Finding the pressure that gives K3Bi (P6_3/mmc) a set band gap

Which pressure gives K3Bi (P6_3/mmc) a band gap of 0.795 eV, within 0.020 eV? Runs with HSE06@PBE in GPAW 26.7.0 settle it. Structures were relaxed beforehand with PBEsol. No setting other than 0, 1, 2 and 4 GPa can be run.

The first run, at 0 GPa, gives 0.593 eV. With the starting setting at one end of the range giving too low a value, all remaining candidates lie on one side. Running 1 GPa gives 0.713 eV. A straight line through the last two results points to roughly 1.7 GPa. We take 2 GPa, the nearest setting available, and get 0.805 eV. The result is close enough to 0.795 eV, and the search ends here.